At which biaxial strain in the (0001) plane does the strain normal to the plane of Ga2Ge2Te5 (P-3m1) reach 2.16 %, within 0.20 %? This was determined by LDA calculations in CP2K. Calculations are available only at -2, -1, +1 and +2 %.

The search begins at −1 %, where the result is 1.02 %.

So far the value is too low. It is known that a crystal that is stretched in a plane usually gets thinner across it. The search therefore continues with −2 %, and the result is 2.05 %.

This result is close enough to the target, within the stated tolerance, and the search ends at this point.